### Pressure and the density of BiSb3Te3Se3 (R3m)

Calculations with r2SCAN+D3(BJ) in VASP 6.6.1 were used to find at which pressure the density of BiSb3Te3Se3 (R3m) came to 6.8 g/cm³, within 0.1 g/cm³. Only 0, 1.5, 3, 4.5 and 6 GPa were available as settings for the runs.

At 0 GPa, the first result was 6.5 g/cm³. At this point the result was too low. It is known that pressure raises the density, so the search moved to 1.5 GPa. This gave 6.8 g/cm³. This met the target within the tolerance. In all, two runs were made.